Search of crystals of space group R3m for a wanted transverse speed of sound

Here the task is to pick, out of 10 crystals of space group R3m, one whose transverse speed of sound is 5.730 km/s, within 0.070 km/s. Each candidate is run separately with PET-MAD-S 1.6+D3(BJ) in UPET 0.3.1. Below is the mean atomic mass of each candidate, which is known in advance.

```
candidate,mean atomic mass (u)
ZnInAsSe,83.52
Al4GaN5,24.77
Ga5Sb2P3,68.51
GaIn4N5,59.90
MgCd4Te3Se2,101.47
Al5Sb2P3,47.14
Zn2Cd3Te3S2,91.49
ZnTe,96.49
ZnS,48.72
ZnSe,72.18
```

Earlier results for crystals of space group R3m show that those with a higher mean atomic mass mostly have a lower transverse speed of sound, which helps guide the choice.

The first candidate is ZnInAsSe, and its transverse speed of sound comes out as 2.148 km/s.

Too low. Moving to a lower mean atomic mass, the next candidate is Al4GaN5 at 24.77 u, giving 5.728 km/s.

It falls within the tolerance, so the crystal has been found.